At which strain along [001] under uniaxial stress does the volume per atom of Cd8TeSe3S4 (Pm) come to 28.55 Å³, within 0.02 Å³? We answer this with PBE calculations in the unnamed code. Calculations are available only at -1, 0, +1 and +2 %.

The first run, at +1 %, gives 28.66 Å³. The value so far is too high. Since stretching a crystal usually gives it more volume, the next run used 0 %, which gave 28.55 Å³. The target of 28.55 Å³ is thus met within the tolerance, and the search stops here.